At what pressure does the volume per atom of Ti4O5 (I4/m) come to 9.92 Å³, within a tolerance of 0.03 Å³? This is settled by calculations at the PW91 level in SIESTA 5.4.2. Calculations are, however, available only at 0, 3, 6 and 12 GPa, so the answer must be drawn from these settings alone.

Starting at 0 GPa, one obtains 10.19 Å³. Because pressure lowers the volume per atom, a value that is too high indicates which side of the range to explore. The next run, at 3 GPa, yields 10.05 Å³. A straight line through the last two runs reaches the target at about 5.8 GPa. The nearest available setting is 6 GPa, which gives 9.92 Å³. The search ends at 6 GPa, which gives 9.92 Å³ and thus meets the target of 9.92 Å³. It required three runs.